Target: density of states near the Fermi level of 0.887 states/eV per atom (tolerance 0.030 states/eV per atom). Candidates: 12 crystals of the Cu3Au type. Method: PW91, GPAW, one candidate per run. The table lists the mean nearest-neighbour distance of every candidate, taken from earlier calculations.

```
candidate  mean nearest-neighbour distance (Å)
MnNi3                                   2.5202
NiMo3                                   2.7366
Fe3Ge                                   2.5784
YPb3                                    3.4530
LuAl3                                   2.9647
PtMo3                                   2.8042
ScAl3                                   2.9049
Ni3Pt                                   2.5854
FeCo3                                   2.5107
YPt3                                    2.9153
Fe3Sn                                   2.6951
Al3Rh                                   2.7453
```

In earlier results for crystals of the Cu3Au type, mean nearest-neighbour distance and density of states near the Fermi level mostly move in opposite directions: a larger mean nearest-neighbour distance means a lower density of states near the Fermi level. This informs which candidate is tried. The search starts with YPt3, which gives 0.688 states/eV per atom. The value is too low. PtMo3, whose mean nearest-neighbour distance is smaller at 2.8042 Å, is calculated next and gives 0.875 states/eV per atom. Search complete: this crystal meets 0.887 states/eV per atom.